Task: find the biaxial strain in the (111) plane at which the mean nearest-neighbour distance of C (diamond) reached 1.5303 Å, within 0.0010 Å. Calculations were run with AIREBO in LAMMPS. The runs were limited to -1.5, -0.75, 0, +0.75 and +1.5 %. No other settings were possible.

The first run, at -1.5 %, gave 1.5201 Å. So far the result was too low. It is known that stretching a crystal usually moves its atoms apart. On that basis -0.75 % was chosen next. It gave 1.5301 Å. The search ended here, since the result was inside the tolerance. Total: two runs.